**Finding the pressure that gives Zn2Ge2AsP3 (C2) a chosen density**

For Zn2Ge2AsP3 (C2), we look for the pressure at which the density comes to 4.729 g/cm³, within 0.010 g/cm³. Each run is a calculation with r2SCAN in VASP 6.6.1. Calculations are available only at the following settings: 0, 1.5, 3, 4.5 and 6 GPa.

Our starting point is 0 GPa, which gives 4.493 g/cm³. The value so far is too low. Since pressure raises the density, the next setting should lie on the side this indicates, so we try 1.5 GPa. It gives 4.574 g/cm³. If we draw a straight line through the last two results, it meets the target near 4.4 GPa. We run at 4.5 GPa, the closest setting available, and obtain 4.722 g/cm³. This is within the tolerance of the target, so the search ends here.